Tuning the band gap of SrSiO3 (cubic perovskite) by biaxial strain in the (001) plane

The question considered here is the biaxial strain in the (001) plane at which SrSiO3 (cubic perovskite) attains a band gap of 3.80 eV, with a tolerance of 0.01 eV. Calculations with r2SCAN, carried out in VASP, are used to answer it. Calculations are available only at -1.5, -1, -0.5 and 0 %.

At 0 %, the starting point, the calculation gives 3.67 eV. A value that is too low at the very edge of the range leaves only one direction open. Accordingly, -0.5 % is tried next, with a result of 3.73 eV.

A straight line through the two most recent results suggests the target near -1.08 %. The closest available setting is at -1 %, and there the value is 3.79 eV. The value is thus close enough to the target of 3.80 eV, and the search concludes.